Which of 13 crystals of four elements has an effective electron mass of 1.29 mₑ, to within 0.05 mₑ? To answer this, the effective electron mass is calculated for individual candidates in turn, using GLLB-SC in GPAW 26.7.0. Structural relaxation was carried out in advance with PBEsol, not with the method used for the values reported here.

Values of the minimum direct gap from earlier calculations are available for all candidates and are tabulated below.

| candidate | structure | minimum direct gap (eV) |
|---|---|---|
| MgPb2TeSe2 | Imm2 | 1.58 |
| ZnCdSi2S6 | R3 | 2.91 |
| MgZnSeS | Pmm2 | 3.75 |
| YSc2In2N5 | Immm | 2.92 |
| CdHgSnS4 | I-4 | 2.09 |
| SiGeSeS3 | P1 | 3.59 |
| Ba2ZrHfO6 | P4/mmm | 6.46 |
| HgPbSeS | P3m1 | 1.36 |
| Zn3CdSe3S | R3m | 2.23 |
| ZrWMoO8 | Cm | 5.07 |
| MgZnSnO4 | Imma | 3.76 |
| Cs2NaYCl6 | Fm-3m | 8.76 |
| CdHgSnTe4 | I-4 | 0.50 |

Among crystals of four elements, a larger minimum direct gap has in earlier results mostly gone with a larger effective electron mass. The choice of candidates is guided accordingly.

The search begins with Zn3CdSe3S. Its effective electron mass is calculated as 0.13 mₑ.

Since the result falls short of the target, the next candidate should have a larger minimum direct gap. This is Ba2ZrHfO6 (6.46 eV), which gives 0.56 mₑ.

To raise the result, the next crystal has a larger minimum direct gap: Cs2NaYCl6, at 8.76 eV. Its calculation gives 1.32 mₑ.

This is the crystal that was sought, and the search ends.